This search looks for the biaxial strain in the (001) plane that gives Zr3HfO8 (Amm2) a mean nearest-neighbour distance of 2.0937 Å. The tolerance is 0.0030 Å. Each run uses PET-MAD-S 1.6 in UPET. Settings are fixed in advance. They are -3, -1.5, 0, +1.5 and +3 %, and runs are possible at these only.

The opening run uses −1.5 %. It yields 2.0517 Å. The value so far is too low. It is known that stretching a crystal usually moves its atoms apart. The next setting is therefore 0 %. It gives 2.0663 Å.

A straight line through the last two runs reaches the target at about +2.8 %. The nearest available setting is +3 %. It gives 2.0943 Å. This lies within the tolerance. The search took three runs.